The question was which of 10 crystals that contain copper had a volume per atom of 14.17 Å³, within 0.60 Å³. The volume per atom was calculated for one candidate at a time with PBEsol+U in the unnamed plane-wave code.

The table below gives the mean atomic mass of every candidate, which was known beforehand.

```
candidate      structure  mean atomic mass (u)
Cu2S                Cmcm                 53.05
CuScO2              R-3m                 35.12
MgCuO2             P-6m2                 29.96
Cu3N           ReO3 type                 51.16
AlCuTe2            I-42d                 86.43
GaCuTe2            I-42d                 97.12
CuScO2          P6_3/mmc                 35.12
LiCuS       half-Heusler                 34.18
Na3CuI4             R-3m                 80.01
AlGaCu2Te4           I-4                 91.77
```

Earlier results for crystals that contain copper showed that those with a higher mean atomic mass mostly had a larger volume per atom, and this guided the choice of candidates.

1. The search began with CuScO2 (P6_3/mmc), which gave 12.61 Å³.
2. This was too low, so a crystal with a higher mean atomic mass was tried next: Cu3N, with a mean atomic mass of 51.16 u. It gave 13.82 Å³.

This was the crystal that had been sought, and the search ended there.